Question: at which share of Al replaced by Ga does the transverse speed of sound of Al2O3 (R-3c) come to 3.977 km/s, within 0.100 km/s? I answer it with r2SCAN calculations in VASP. My choice is limited to 0, 25, 50, 75 and 100 %.

The first run, at 50 %, gives 5.029 km/s. Too high, direction unknown. I try 0 % and get 6.493 km/s.

A straight line through the last two runs reaches the target at about 86 %. The nearest setting available is 75 %, which gives 4.481 km/s. From a straight line through the last two runs: about 94 %. Next run at 100 %, the closest I can use. Result: 3.985 km/s. That meets the target of 3.977 km/s, and I end the search.